The question was which biaxial strain in the (110) plane gave KCl (rock salt) a strain normal to the plane of −1.48 %, within 0.20 %. It was answered with calculations using r2SCAN in the unnamed plane-wave code. Only the settings -2, -1, +1 and +2 % were available for the runs.

The first run, at +1 %, gave −0.77 %.

Because a crystal that is stretched in a plane usually gets thinner across it, a result that was too high indicated which side to search next. The workflow ran +2 % and obtained −1.50 %.

This met the tolerance, and no further runs were needed. In total, two runs were made.

Between the runs made, the value of exactly −1.48 % corresponded to about +1.97 %.